## CoPd2RuSi8 (P4mm): setting the mean nearest-neighbour distance with the biaxial strain in the (001) plane

We want to find the biaxial strain in the (001) plane at which CoPd2RuSi8 (P4mm) has a mean nearest-neighbour distance of 2.415 Å, give or take 0.001 Å. To find it, we run PET-OMat-S calculations in UPET. The available settings are limited to -3, -1.5, 0, +1.5 and +3 %.

The first run, at 0 %, gives 2.412 Å. Our current value is too low, and stretching a crystal usually moves its atoms apart. The search therefore moves to +1.5 %, which gives 2.415 Å. That is within the tolerance, so the search ends here.